## Crystals of space group R3m: picking a crystal by its effective hole mass

Among 8 crystals of space group R3m, you look for an effective hole mass of 0.836 mₑ, with a tolerance of 0.030 mₑ. The calculations run one by one in VASP with mBJ. The structures come from an earlier relaxation with r2SCAN, not with the method used here.

We start from known values. The next table gives the band gap of each candidate from earlier work.

| candidate | band gap (eV) |
|---|---|
| KGeI3 | 1.29 |
| NaGeI3 | 1.39 |
| Zn3HgSeS3 | 2.24 |
| LuGe3H3O6 | 3.01 |
| Si4SnC5 | 1.56 |
| Sc2In2BN5 | 1.86 |
| Be4CdS5 | 2.67 |
| RbGeI3 | 1.14 |

Earlier results for crystals of space group R3m show that a larger band gap mostly goes with a larger effective hole mass. We use this to choose the next candidate.

1. For LuGe3H3O6, the first candidate, you obtain 3.652 mₑ.
2. Since the value exceeds the target, NaGeI3 comes next, with a smaller band gap of 1.39 eV. It gives 0.228 mₑ.
3. The last two points suggest, on a straight line, a band gap of roughly 1.68 eV. Among the remaining crystals Si4SnC5 is closest, at 1.56 eV. Its result is 0.617 mₑ.
4. From a linear estimate, the target sits at a band gap of about 1.66 eV. Sc2In2BN5, with 1.86 eV, is the nearest candidate left and gives 0.824 mₑ.

The value is close enough to 0.836 mₑ, so this crystal is the answer.